The pressure at which GaAs (zinc blende) attains a density of 5.385 g/cm³, within 0.030 g/cm³, is sought through calculations with r2SCAN+rVV10 in VASP 6.6.1. The computed data cover only the settings 0, 2, 4 and 6 GPa.

At 0 GPa the result is 5.330 g/cm³.

The value so far is too low. Since pressure raises the density, the next run uses 4 GPa, which gives 5.587 g/cm³.

Since the target falls between the runs at 0 GPa and 4 GPa, the next run, at 2 GPa, gives 5.464 g/cm³.

The target of 5.385 g/cm³ lies between the results for the adjacent settings 0 GPa and 2 GPa, neither of which is within the tolerance. The search therefore ends without a match. The nearest result, 5.330 g/cm³, belongs to 0 GPa, and linear interpolation places the target at about 0.8 GPa.